Which of 8 crystals that contain niobium has a transverse speed of sound of 3.821 km/s, within 0.050 km/s? The transverse speed of sound is calculated with PET-OMat-S in UPET, one candidate at a time. Earlier calculations have already determined the mean nearest-neighbour distance of each candidate. These values are listed here.

```
candidate            mean nearest-neighbour distance (Å)
Ta2NbCN2 (Amm2)                                    2.122
Nb4WCN4 (R3m)                                      2.190
NbAlSe2O2 (Cmmm)                                   2.139
Ti3Nb3SiGe2 (P-62m)                                2.613
Ta3Nb2VN6 (P-6)                                    2.074
Ta3NbNi8 (P3m1)                                    2.499
Ta5NbC2N4 (Imm2)                                   2.112
Nb8GaNi2Si (P422)                                  2.586
```

For crystals that contain niobium, earlier results suggest that a larger mean nearest-neighbour distance usually comes with a lower transverse speed of sound, so the choice follows that trend. For Ta3NbNi8, chosen first, the result is 2.551 km/s. The last value is too low. Choosing a smaller mean nearest-neighbour distance leads to Ta5NbC2N4, with a mean nearest-neighbour distance of 2.112 Å, which gives 3.666 km/s. This is too low, so a crystal with a smaller mean nearest-neighbour distance is taken next: Ta3Nb2VN6, with 2.074 Å. It gives 3.813 km/s. This crystal is the one sought, and the search ends.